# Crystals that contain zinc: screening by band gap

The question considered here is which of 12 crystals that contain zinc has a band gap of 0.55 eV, within 0.10 eV. The band gap is calculated for one candidate at a time with optB88-vdW in Quantum ESPRESSO. The crystal structures had previously been relaxed with PBEsol, and these calculations were made on the relaxed structures.

As a guide, the table below gives the mean atomic mass, which is known for every candidate:

| candidate | mean atomic mass (u) |
|---|---|
| Zn3TeSeS (Imm2) | 72 |
| MgZnSe2 (R3m) | 62 |
| ZnCO3 (R-3c) | 25 |
| Ba2ZnTeO6 (Fm-3m) | 56 |
| ZnS (zinc blende) | 49 |
| Mg4ZnO5 (I4/m) | 24 |
| Ba2ZnWO6 (Fm-3m) | 62 |
| ZnWO4 (P2/c) | 52 |
| Mg2Zn2TeSe3 (R3m) | 68 |
| Mg2Zn2Te3Se (R3m) | 80 |
| MgZnTeSe (R3m) | 74 |
| MgZnTe2 (R3m) | 86 |

Earlier results for crystals that contain zinc show that those with a higher mean atomic mass mostly have a smaller band gap. This guides the choice of candidates.

The first calculation concerns Mg4ZnO5, and the result is 3.46 eV.

The value lies above the target. The search therefore turns to Zn3TeSeS, whose mean atomic mass of 72 u is higher, and obtains 1.05 eV.

According to a linear estimate, a mean atomic mass of approximately 82 u should meet the target. The nearest of the remaining crystals is Mg2Zn2Te3Se, whose mean atomic mass is 80 u, and the calculation gives 0.61 eV.

Since this result is within the tolerance, the crystal in question is the one looked for.